A search through crystals of space group R3m for a wanted mean nearest-neighbour distance

This part of the report searches 12 crystals of space group R3m for one with a mean nearest-neighbour distance of 2.4846 Å, within 0.0200 Å, and the mean nearest-neighbour distance of each candidate is calculated in turn with LDA in VASP. Each candidate is listed below together with its mean atomic mass, which was known in advance.

```
candidate,mean atomic mass (u)
In2GeS,84
SiGe3,61
AlGa4In3P8,56
AlGa4In3Sb8,102
B4Sb2AsN,47
NbSeS,68
Ti3V2C2N3,31
Hg2AsI,151
Hg2AsCl,128
BiSb3S6,77
BePbTeS,94
Mg2SeS,40
```

Among crystals of space group R3m, previous results suggest that when the mean atomic mass is higher, the mean nearest-neighbour distance is mostly larger too, so this relation was used to select candidates.

The first calculation was done for AlGa4In3P8, and the result is 2.3716 Å. As this is too low, a crystal with a higher mean atomic mass was needed, so BiSb3S6 (mean atomic mass of 77 u) came next and gave 2.7068 Å. From a linear estimate based on the last two results, the target lies at a mean atomic mass of about 63 u. I therefore chose SiGe3, the nearest remaining candidate with 61 u, which gives 2.4058 Å. The last two results give a straight line that reaches the target at a mean atomic mass of roughly 65 u, and NbSeS, whose mean atomic mass of 68 u is nearest among those left, gives 2.4897 Å. That is within the tolerance, which identifies this crystal as the one being searched for.